**Screening crystals that contain copper for a specified mean nearest-neighbour distance**

Calculations with SevenNet-0 in SevenNet were used to find, among 12 crystals that contain copper, one whose mean nearest-neighbour distance is 2.583 Å, within 0.030 Å. One candidate was calculated at a time. Known values of the mean atomic mass for all candidates are listed below.

<table>
<tr><th>candidate</th><th>structure</th><th>mean atomic mass (u)</th></tr>
<tr><td>AlCoCu2</td><td>P-3m1</td><td>53.25</td></tr>
<tr><td>Co2CuRu</td><td>Imm2</td><td>70.62</td></tr>
<tr><td>In2Cu3Sb</td><td>Amm2</td><td>90.34</td></tr>
<tr><td>In2CuAg</td><td>P3m1</td><td>100.26</td></tr>
<tr><td>MgCu2SeS2</td><td>P3m1</td><td>49.08</td></tr>
<tr><td>AlGaCu2O4</td><td>Pnnm</td><td>35.97</td></tr>
<tr><td>CoNiCu2</td><td>Imm2</td><td>61.18</td></tr>
<tr><td>CdCu2GeO4</td><td>I4mm</td><td>47.02</td></tr>
<tr><td>HfTiCu2Ge2</td><td>I4mm</td><td>83.12</td></tr>
<tr><td>Zn2CuGeO4</td><td>R3m</td><td>41.37</td></tr>
<tr><td>Li4CuAgAu2O4</td><td>Fmm2</td><td>54.76</td></tr>
<tr><td>Mg3CuO4</td><td>P2/m</td><td>25.06</td></tr>
</table>

Among crystals that contain copper, earlier results indicate that the mean nearest-neighbour distance is mostly larger where the mean atomic mass is higher. This served as a guide in the search.

The first candidate taken was Li4CuAgAu2O4, and its mean nearest-neighbour distance came out as 1.982 Å. Too low, so the search moved to a higher mean atomic mass, choosing In2CuAg at 100.26 u. It gave 2.783 Å. From a straight line through the last two results, a mean atomic mass of about 88.90 u would be needed. In2Cu3Sb, with 90.34 u, is the closest of those left and gave 2.695 Å. By a linear estimate through the last two results, the target lies at a mean atomic mass of about 77.71 u. Among the remaining candidates, HfTiCu2Ge2 is closest, at 83.12 u, and gave 2.587 Å. This lies within the tolerance, and the search was stopped after four runs, with this crystal as the result.